At which pressure does the mean nearest-neighbour distance of GaN (wurtzite) reach 1.947 Å, within 0.002 Å? We answer this with Tersoff calculations in LAMMPS. The available settings are 0, 3, 6, 9 and 12 GPa. No other settings can be run.

First run: 12 GPa, giving 1.915 Å. The current value is too low, and pressure usually brings the atoms closer together. We therefore try 6 GPa and get 1.930 Å.

A straight line through the last two points gives about -0.8 GPa. The nearest available setting is 0 GPa. It yields 1.948 Å. This is within the tolerance, so the search ends.